The target is a band gap of 0.5 eV, within 0.1 eV. The candidates are 9 crystals that contain antimony. They are calculated one after the other with TASK in GPAW 26.7.0. Before these calculations, the structures had been relaxed with PBEsol. The table lists the mean atomic mass of each candidate, which is already known:

\begin{tabular}{lrr}
\hline
candidate & structure & mean atomic mass (u) \\
\hline
YNiSb & half-Heusler & 89.79 \\
InSb & zinc blende & 118.29 \\
Ga3SbP2 & I-4m2 & 65.48 \\
B2SbP & P-4m2 & 43.59 \\
B4SbP3 & P-43m & 32.24 \\
KZnSb & P6\_3/mmc & 75.41 \\
Bi3Sb & Pm & 187.17 \\
MgSiSbN & P3m1 & 47.04 \\
GaAlSb2 & P-4m2 & 85.06 \\
\hline
\end{tabular}

For crystals that contain antimony, mean atomic mass and band gap mostly move in opposite directions in earlier results. A higher mean atomic mass thus points to a smaller band gap. This rule is limited to crystals that contain antimony.

First comes Bi3Sb. The calculated band gap is 0.0 eV. The value falls short. A lower mean atomic mass should help, so InSb (118.29 u) is next. It gives 0.5 eV. This is within the tolerance. The search is complete.